This section looks for the biaxial strain in the (001) plane at which Ni5Au2 (C2/m) has a density of 12.91 g/cm³. A deviation of 0.02 g/cm³ is allowed. The calculations use MACE-MPA-0 in MACE. The calculations can only be done at -3, -2, -1 and 0 %.

The search begins at -1 %. Here the result is 12.74 g/cm³.

So far the result is too low. Since stretching a crystal usually lowers its density, the next setting should be -3 %. The run with -3 % gives 12.95 g/cm³.

The target lies between the results at -3 % and -1 %. So the next run is at -2 %, between them. It gives 12.85 g/cm³.

No setting meets the target of 12.91 g/cm³. It falls between the results for -3 % and -2 %, which are neighbours. Both results miss the tolerance. The best choice is -3 %, which gives 12.95 g/cm³. Linear interpolation puts the target at about -2.6 %.

All runs are collected in the following table. They appear in the order in which they were done.

\begin{tabular}{lr}
\hline
strain (\%) & density (g/cm³) \\
\hline
-1 & 12.74 \\
-3 & 12.95 \\
-2 & 12.85 \\
\hline
\end{tabular}